Looking for a target minimum direct gap among crystals of space group P3m1

The goal: among 13 crystals of space group P3m1, find a minimum direct gap of 2.67 eV. Within 0.09 eV is fine. The minimum direct gap comes from PBE+D3(BJ), run in CP2K, candidate by candidate. The table below shows the volume per atom for each candidate. We have these from earlier calculations.

| candidate | volume per atom (Å³) |
|---|---|
| Ga3As2P | 22.15 |
| Al2GaAs3 | 22.84 |
| GaIn3TeSe3 | 29.90 |
| ZnCd2SeS2 | 24.49 |
| Si4SnC5 | 11.39 |
| MgPb5Te3Se3 | 39.16 |
| Zn3Te2Se | 26.67 |
| AlGa2As3 | 23.08 |
| Al2GaSb3 | 29.27 |
| Al2SbAs | 25.98 |
| GaAlN2 | 11.03 |
| Al2GaP3 | 20.31 |
| Zn3Se2S | 21.73 |

For crystals of space group P3m1, a larger volume per atom mostly goes with a smaller minimum direct gap. That is what earlier results show. So it guides our choice.

Let's begin with AlGa2As3. We get 0.70 eV. That's below the target. We go for a smaller volume per atom: GaAlN2, with 11.03 Å³. Result: 2.84 eV. Put a straight line through the last two results. It puts the target at a volume per atom of about 11.99 Å³. Of those left, Si4SnC5 comes closest, at 11.39 Å³. It gives 2.66 eV. That is within the tolerance of the target. So we have found it, after three runs.